Our goal is a phonon-limited resistivity at 300 K of 11.2 μΩ cm, within 1.0 μΩ cm, among 11 crystals of space group R-3m. We compute the phonon-limited resistivity at 300 K of one candidate after another with r2SCAN in the unnamed plane-wave code.

We already know the Drude plasma energy of each candidate from previous calculations. The values are as follows.

<table>
<tr><th>candidate</th><th>Drude plasma energy (eV)</th></tr>
<tr><td>Ti2C</td><td>3.76</td></tr>
<tr><td>Ta2Al3Ni</td><td>3.58</td></tr>
<tr><td>TiNbC2</td><td>5.93</td></tr>
<tr><td>Y2C</td><td>2.29</td></tr>
<tr><td>Hf2C</td><td>4.20</td></tr>
<tr><td>Au</td><td>9.00</td></tr>
<tr><td>PdIrO2</td><td>3.06</td></tr>
<tr><td>Zr2C</td><td>3.92</td></tr>
<tr><td>Ru</td><td>7.68</td></tr>
<tr><td>V2GaC</td><td>4.08</td></tr>
<tr><td>HfTiN2</td><td>7.10</td></tr>
</table>

Earlier results for crystals of space group R-3m show that those with a higher Drude plasma energy mostly have a lower phonon-limited resistivity at 300 K. We use this to guide the choice.

1. For Hf2C, our first candidate, the phonon-limited resistivity at 300 K is 35.9 μΩ cm.
2. We need a lower value, so we choose Ru, with a higher Drude plasma energy of 7.68 eV. Its result is 11.7 μΩ cm.

That value matches the target, 11.2 μΩ cm, and the search ends after two runs.